Locating a target density for Ga2SbAs (P-4m2) by varying the pressure

The question is at which pressure the density of Ga2SbAs (P-4m2) reaches 6.85 g/cm³, to within 0.02 g/cm³. Calculations with UPET at the PET-OMAD-S level are used to answer it. Calculations are, however, available only at 0, 1, 2 and 3 GPa, so the answer must be drawn from these settings alone.

We begin at 0 GPa, which gives 6.74 g/cm³. 2 GPa is the setting taken next. The reasoning is straightforward: the value is at present too low, and pressure raises the density. At 2 GPa the calculation gives 6.95 g/cm³.

A straight line through the last two runs reaches the target at about 1.0 GPa. The nearest available setting is 1 GPa, which gives 6.84 g/cm³. The result lies within the tolerance, so no further runs are needed.